Calculations in GPAW 26.7.0 with HSE06@PBE give the band gap of one candidate at a time. The search covers 11 crystals of space group P3m1 that contain phosphorus. The target is 1.97 eV, within 0.04 eV. Before these calculations, the crystal structures had been relaxed with another method, r2SCAN.

Known beforehand is the mean atomic mass of each candidate:

```
candidate   mean atomic mass (u)
AlBPN                       20.7
Ga3AsP2                     57.7
AlGaAsP                     50.7
Al3AsP2                     36.3
AlIn2P3                     58.3
Ga3InP4                     56.0
AlInAsP                     61.9
In3AsP2                     80.2
AlIn5As2P4                  72.9
Al3SbAsP                    51.4
Ga2InP3                     57.9
```

For crystals of space group P3m1 that contain phosphorus, earlier results help. When the mean atomic mass is higher, the band gap is mostly smaller. The choice follows this trend. For Ga3AsP2, the first candidate, the calculation gives 2.04 eV. The value is above the target. Next is AlInAsP, with a higher mean atomic mass of 61.9 u. It gives 1.94 eV. This is within the tolerance. It is the crystal we were looking for.